The question is at which biaxial strain in the (001) plane the volume per atom of AlGa2BN4 (Pm) reaches 9.311 Å³, within 0.020 Å³. Calculations with LDA in SIESTA answer it. Runs are available only at -3, -2, -1 and 0 %.

The first setting is 0 %. It gives 9.444 Å³.

The last result was too high. The next setting was chosen on the side indicated by a known effect. That effect is that stretching a crystal usually gives it more volume. With -1 %, the value is 9.303 Å³.

No further runs are needed. The tolerance is met.

Between the runs, interpolation gives about -0.94 % for exactly 9.311 Å³.